### The shear modulus of crystals of three elements: locating a target value

Calculations with PET-OMAD-S in UPET are used to search 11 crystals of three elements for one with a shear modulus of 34.83 GPa, within 5.00 GPa. Only one candidate is calculated at a time. The following values of the volume per atom are available from earlier calculations.

| candidate | volume per atom (Å³) |
|---|---|
| HgBiAs (R3m) | 27.294 |
| TaNbRh6 (P4/mmm) | 14.195 |
| Cd6SeS5 (P-3m1) | 20.154 |
| ZrTaN2 (P-6) | 11.853 |
| Zn2PdPt (Cmcm) | 13.819 |
| AlB3As4 (P-43m) | 15.894 |
| Ta2WSi6 (C222) | 13.967 |
| Y4BiAs3 (Pm-3m) | 25.534 |
| W3Mo2Si10 (C2/m) | 13.333 |
| PtRuW2 (Pmm2) | 14.769 |
| TiNiSn (half-Heusler) | 16.854 |

Among crystals of three elements, a larger volume per atom has mostly been found to go with a lower shear modulus. The choice of candidates is guided accordingly.

A first calculation is made for Zn2PdPt, giving 63.69 GPa. Since the result exceeds the target, the next candidate should have a larger volume per atom. TiNiSn is chosen (16.854 Å³), and 68.55 GPa is obtained. The rule of thumb is not followed by TiNiSn, whose result lies further from the target. Factors other than the volume per atom must therefore play a part, and the search is continued. A value above the target calls for a crystal with a larger volume per atom. The choice falls on Cd6SeS5 (20.154 Å³), which yields 34.48 GPa. The crystal sought has thus been found, after three runs.